## Picking a crystal by its effective electron mass from crystals of space group R3

The question is which of 11 crystals of space group R3 has an effective electron mass of 0.570 mₑ, to within 0.030 mₑ. To answer it, we calculate the effective electron mass candidate by candidate, using PBEsol in GPAW 26.7.0.

Each candidate's minimum direct gap is known from earlier calculations, as shown in this table:

```
candidate	minimum direct gap (eV)
Si5Ge2SnC4	0.617
Al2Te3	0.736
ZnSi2GeO6	3.295
MgZn5Te6	1.313
GaIn3S6	0.627
ZrTiZn2O6	2.800
MgZnSi2O6	4.711
Al3BiO6	2.720
Mg2Ge2N3Cl3	1.849
Al2GaInO6	3.288
ScAl3O6	5.240
```

Earlier results tell us something useful about crystals of space group R3: when the minimum direct gap is larger, the effective electron mass is mostly larger as well. This guides which candidate we pick.

The first candidate is GaIn3S6, which gives 0.072 mₑ.

The value is below the target. We move to a larger minimum direct gap and pick Mg2Ge2N3Cl3, with 1.849 eV, which gives 0.379 mₑ.

The linear estimate from the last two results is a minimum direct gap of about 2.609 eV. Among those left, Al3BiO6 is nearest at 2.720 eV, and its result is 0.607 mₑ.

Here the search comes to an end without a hit. To see why, look at the range: based on what we have computed and the rule behind the search, the minimum direct gap should sit between 1.849 eV and 2.720 eV. Every candidate still left lies outside it. Of the crystals we did compute, Al3BiO6 came closest, with 0.607 mₑ.